## Biaxial strain in the (001) plane and the maximum atomic spin moment of SrRuO3 (I4/mcm)

For SrRuO3 (I4/mcm), we look for the biaxial strain in the (001) plane at which the maximum atomic spin moment equals 0.48 μB within a tolerance of 0.03 μB. The answer is found by running PBEsol calculations in VASP at several settings. The settings available for runs are 0, +0.75, +1.5 and +2.25 %, and each run uses exactly one of them.

Starting at +1.5 %, the value obtained is 0.98 μB. This is too high, and a single run does not show which way to move, so a second run is made at 0 %, which gives 1.09 μB.

The last change went the wrong way. A run on the other side, at +2.25 %, returns 0.46 μB. That result lies close enough to the target of 0.48 μB, and no further runs were needed. Between the runs, exactly 0.48 μB would correspond to about +2.221 %, as estimated by interpolation.